This section determines, by PBEsol calculations in VASP, the share of Ga replaced by Al that brings the lattice parameter a of Ga4BiSb3 (Pmm2) to 4.367 Å within 0.002 Å. Runs can be performed at 0, 25, 50, 75 and 100 %, and at no other setting.

A first calculation at 50 % returns 4.381 Å.

Since the result lies above the target and one run fixes no direction, a further run is made at 0 %. It yields 4.366 Å.

With this result the target of 4.367 Å is reached within the tolerance, and the search stops.